We look among 13 crystals of space group Pm for one with a band gap of 3.008 eV, within 0.100 eV. Each candidate is calculated separately with PBEsol in VASP 6.6.1. The table below lists the formation energy for each candidate, taken from earlier calculations.

| candidate | formation energy (eV/atom) |
|---|---|
| Co3PtSiGe3 | -0.43 |
| AlInSbAs | -0.16 |
| HfSiGeSnO8 | -2.41 |
| ScAlGaInN4 | -0.89 |
| Ti2CoCu | -0.23 |
| Ca4ZrHf3S12 | -1.81 |
| MnCo2Ni6Pd3 | 0.02 |
| MgBe3O4 | -2.70 |
| ZrTi2GeO8 | -2.81 |
| Zn3HgSe4 | -0.53 |
| ScAl3Ga4N8 | -1.06 |
| NiAuPd2Si4 | -0.41 |
| Sc3Ga3In2N8 | -0.84 |

In earlier work on crystals of space group Pm, crystals with a higher formation energy mostly had a smaller band gap. We rely on this trend, within crystals of space group Pm, to pick the next candidate. The first calculation, for ScAlGaInN4, gives 1.799 eV. With the value too low, the next choice is ScAl3Ga4N8, which has a lower formation energy of -1.06 eV/atom and gives 2.721 eV. As the value falls short of the target, the next candidate is chosen with a lower formation energy. This is Ca4ZrHf3S12 (-1.81 eV/atom), which yields 0.458 eV. The result for Ca4ZrHf3S12 moved away from the target, against the rule of thumb. So the formation energy is not all that counts, and we continue the search. As the value falls short of the target, the next candidate is chosen with a lower formation energy. This is ZrTi2GeO8 (-2.81 eV/atom), which yields 2.946 eV. This is the crystal that meets the target of 3.008 eV, so the search is complete.